### Tuning the volume per atom of FeCo (CsCl type) through the pressure

We search for the pressure that gives FeCo (CsCl type) a volume per atom of 11.22 Å³ within 0.01 Å³. The volume per atom is calculated with r2SCAN+rVV10 in VASP 6.6.1. Only the settings 0, 1.5, 3 and 4.5 GPa are available for calculation.

The search starts at 0 GPa, which gives 11.31 Å³.

The search has so far given a value that is too high. We used the fact that pressure lowers the volume per atom to choose the next setting. That setting is 3 GPa. The result is 11.15 Å³.

Drawing a straight line through the last two runs gives about 1.7 GPa. At 1.5 GPa, the nearest available setting, the result is 11.23 Å³.

This is within the tolerance. The search is complete.